We looked for the biaxial strain in the (001) plane at which Si2GeSn3N8 (Pm) has a volume per atom of 13.751 Å³, to within 0.040 Å³, using PBEsol in VASP. Calculations could be set up at -1.5, 0, +1.5 and +3 % and at no other settings.

We started at 0 %, which gave 13.532 Å³. Because stretching a crystal usually gives it more volume and the last result was too low, the next setting followed directly: +3 %. Its run gave 13.989 Å³. The last two runs, joined by a straight line, pointed to about +1.4 %. The next run was at +1.5 %, the nearest available setting, and gave 13.770 Å³. It lay within the tolerance, and the search stopped there.